# Screening crystals of space group I-4m2 by minimum direct gap

This search asks which of 16 crystals of space group I-4m2 has a minimum direct gap of 2.319 eV, within 0.100 eV. We calculate the minimum direct gap with AM05 in SIESTA, one candidate at a time. From earlier calculations, the mean nearest-neighbour distance of every candidate is known:

```
candidate	mean nearest-neighbour distance (Å)
AlGa2As3	2.4712
Al4GaP5	2.3748
NbAlO4	1.9374
TiSiO4	1.8029
ScTaO4	1.9880
Al2In3As5	2.5669
B3Sb2As	2.1935
ZrTiO4	1.9823
ZrHfO4	2.0619
Si2Ge3Sn	2.4666
Zn5TeSe2S2	2.4347
Al2In3P5	2.4735
AlGa2P3	2.3743
Al3Sb2As	2.5910
Ga5AsP4	2.3842
Mg4PNCl2	2.3556
```

In earlier results, crystals of space group I-4m2 whose mean nearest-neighbour distance is larger mostly show a minimum direct gap that is smaller. The choice of candidates relies on this.

The search begins with AlGa2P3, which gives 1.756 eV. Too low, so we choose B3Sb2As, whose mean nearest-neighbour distance is smaller at 2.1935 Å. Its result is 0.885 eV. The result for B3Sb2As moves away from the target, against the rule of thumb, so the mean nearest-neighbour distance is not all that counts. Since the value is too low, we move to a smaller mean nearest-neighbour distance and calculate TiSiO4 (1.8029 Å), which yields 2.366 eV. This crystal meets the target, and the search ends.